The question was at which strain along [0001] under uniaxial stress the minimum direct gap of Al2GaInO6 (R3) came to 4.257 eV, within 0.005 eV. This was answered by r2SCAN+D3(BJ) calculations in the unnamed code. Settings available for the runs: -2, -1, 0, +1 and +2 %. Nothing in between could be run.

First run at -1 %: 4.269 eV. Too high. With only one point the direction was not known, so a second run followed at -2 %, giving 4.272 eV. Fitting a straight line to the last two runs gave about +3.0 %. The closest setting on hand, +2 %, was run next and gave 4.178 eV.

With the target between the values found at -1 % and +2 %, the next setting chosen was +1 %. It gave 4.223 eV. The last two results, joined by a straight line, put the target near +0.2 %. The next run was at 0 %, the closest available, and gave 4.257 eV. The search ended here, since the result was inside the tolerance. Total: five runs.